### Picking a candidate from crystals of space group P3m1 with a given density

We have 10 crystals of space group P3m1 and want the one whose density is 6.067 g/cm³, give or take 0.300 g/cm³. Each candidate is calculated separately with MS2 in VASP.

For each candidate the mean atomic mass is already available:

| candidate | mean atomic mass (u) |
|---|---|
| Ca2AsCl | 47.6 |
| InAlN2 | 42.5 |
| AlBP2 | 24.9 |
| TiNbWC3 | 60.1 |
| HfNbWC3 | 81.9 |
| Cd2TeSe | 107.8 |
| ZrNbWC3 | 67.3 |
| ScIn3N4 | 55.7 |
| Si3SnO8 | 27.6 |
| HgPb5Te3S3 | 143.0 |

Looking at earlier results for crystals of space group P3m1, the ones with a higher mean atomic mass mostly show a higher density, so the mean atomic mass serves as a guide in the choice.

The first candidate is HfNbWC3, and its density comes out at 12.194 g/cm³. To bring the value down, the next candidate needs a lower mean atomic mass. That is AlBP2, with 24.9 u, which gives 2.614 g/cm³. A linear estimate from the last two results suggests a mean atomic mass of about 45.4 u. Among those left, Ca2AsCl is closest with 47.6 u. Its result is 2.620 g/cm³. Too low. A higher mean atomic mass should help, so ZrNbWC3 is next, with a mean atomic mass of 67.3 u, and it gives 9.860 g/cm³. The linear estimate through the last two runs is a mean atomic mass near 57.0 u. The best match left is ScIn3N4, with 55.7 u, giving 6.021 g/cm³. So this crystal is the one, found after five runs.